## Screening crystals that contain lanthanum by formation energy

Which of 13 crystals that contain lanthanum has a formation energy of -3.197 eV/atom, within 0.100 eV/atom? We answer this by calculating the formation energy with PBE in the unnamed plane-wave code, one candidate after the other. Earlier calculations have already provided the volume per atom of these candidates. They are listed here.

```
candidate       structure  volume per atom (Å³)
La4BiSb              Cmmm                33.712
LaMnFeIr2As12         P-1                18.108
KLaHf2O6           P4/mmm                14.147
LaF3                Fm-3m                12.633
La2TiAlS6          P4/mmm                20.771
LaAl2BiO6           P-3m1                13.509
La7Ir3             P6_3mc                29.759
La2TiAlSe6         P4/mmm                24.394
LaPd3          Cu3Au type                18.929
CaLa3Sn2            P-3m1                32.133
Ca3LaSn2            P-3m1                31.160
CaLaRu2O6           Fm-3m                12.323
La2Pb            P6_3/mmc                33.334
```

Among crystals that contain lanthanum, a larger volume per atom has mostly gone with a higher formation energy in earlier results, and the search uses this to choose the next candidate.

We start with CaLa3Sn2, which gives -0.589 eV/atom. The target lies below this result, so the search continues with LaF3, which has a smaller volume per atom of 12.633 Å³. It yields -3.959 eV/atom. A straight line through the last two results puts the target at a volume per atom of about 17.042 Å³. Of the candidates left, LaMnFeIr2As12 comes nearest (18.108 Å³), and it gives -0.482 eV/atom. From a straight line through the last two points, the target should lie near a volume per atom of 13.833 Å³. Among the remaining candidates, KLaHf2O6 (14.147 Å³) is closest, and it yields -3.222 eV/atom. Since this matches -3.197 eV/atom within the tolerance, the search ends with this crystal.